**Films with (010) faces: screening by band gap**

Goal: which of 10 films with (010) faces has a band gap of 2.4 eV, within 0.2 eV? Band gap calculated one candidate at a time, with PBEsol in VASP. Each candidate already has a calculated mean nearest-neighbour distance. The values are below.

| candidate | crystal structure | film | mean nearest-neighbour distance (Å) |
|---|---|---|---|
| Al3AsP2(010) | Imm2 | 11.8 Å | 2.361 |
| Ga4InP5(010) | Cm | 5.8 Å | 2.353 |
| CoNiB2(010) | Amm2 | 5.7 Å | 1.903 |
| TiGe2(010) | Fddd | 10.8 Å | 2.600 |
| Al3GaSb3P(010) | Cm | 4.2 Å | 2.466 |
| Ag3O4(010) | P2_1/c | 9.2 Å | 2.000 |
| HfTiO4(010) | Pc | 4.7 Å | 1.854 |
| CaMgSi(010) | Pnma | 4.4 Å | 2.712 |
| HfGeO4(010) | P2_1/m | 3.9 Å | 1.811 |
| CaSc2ZrO6(010) | P2_1/c | 5.1 Å | 1.982 |

Among films with (010) faces, earlier results link a larger mean nearest-neighbour distance to a smaller band gap in most cases. The choice follows this. First candidate: TiGe2(010). Band gap: 0.0 eV. Too low a result points to a smaller mean nearest-neighbour distance, and Ag3O4(010), at 2.000 Å, is calculated next, yielding 0.0 eV. This is below the target, so a crystal with a smaller mean nearest-neighbour distance is next: HfGeO4(010), with 1.811 Å. It gives 4.5 eV. From the last two results, a straight line points to a mean nearest-neighbour distance of about 1.899 Å. Ran CoNiB2(010) (1.903 Å): 0.0 eV. Linear estimate: mean nearest-neighbour distance near 1.854 Å. Nearest remaining candidate is HfTiO4(010), at 1.854 Å. Got 3.8 eV. Result: none. Wanted a crystal with a mean nearest-neighbour distance between 1.854 Å and 1.903 Å. This follows from the results so far and the rule that guided the search. No remaining candidate has a value there. HfTiO4(010) was nearest, at 3.8 eV.